The task is to find the biaxial strain in the (010) plane that brings the strain normal to the plane of Si2GeSnO8 (Pm) to -1.1 %. A deviation of up to 0.1 % is accepted. We use PBE in GPAW 26.7.0. The available settings are -2, -1, +1 and +2 %. No others can be used.

The first run, at -2 %, gives 1.4 %. The current result is too high. Because a crystal that is stretched in a plane usually gets thinner across it, the search turned to +1 %, which gave -0.6 %. The last two runs suggest, on a straight line, about +1.8 %. So the next run is at +2 %, the nearest setting. It gives -1.2 %. This is close enough to the target of -1.1 %. The search stops here.